# Searching among crystals that contain nitrogen for a wanted longitudinal speed of sound

Using PET-OMat-S+D3(BJ) in UPET 0.3.1, we calculate the longitudinal speed of sound of one candidate at a time, looking among 14 crystals that contain nitrogen for one that gives 7.50 km/s within 0.20 km/s. Here is the volume per atom for each candidate, as found in earlier calculations.

| candidate | volume per atom (Å³) |
|---|---|
| YSc2N3 (C2/m) | 12.28 |
| ScAlN2 (Pmmn) | 9.79 |
| AlGa9In2N12 (P31m) | 12.07 |
| GaAlN2 (P3m1) | 10.95 |
| Si3Ge3N8 (R-3m) | 9.09 |
| Sc2AlIn2N5 (R3m) | 11.22 |
| ScIn2N3 (Cmc2_1) | 15.24 |
| In2BN3 (Cmc2_1) | 11.44 |
| BN (zinc blende) | 5.85 |
| GaN (wurtzite) | 11.51 |
| AlBN2 (P3m1) | 8.20 |
| YGaN2 (P-4m2) | 14.61 |
| YIn5N6 (P-3m1) | 13.02 |
| MgPbN2 (R-3m) | 12.41 |

When we look at earlier results for crystals that contain nitrogen, a larger volume per atom tends to go with a lower longitudinal speed of sound. That gives us a sensible way to choose.

We start with AlBN2. The calculation gives 11.49 km/s. We are above the target, so we go to GaN, whose volume per atom of 11.51 Å³ is larger. This gives 7.37 km/s. This crystal matches the target closely enough, and the search is complete.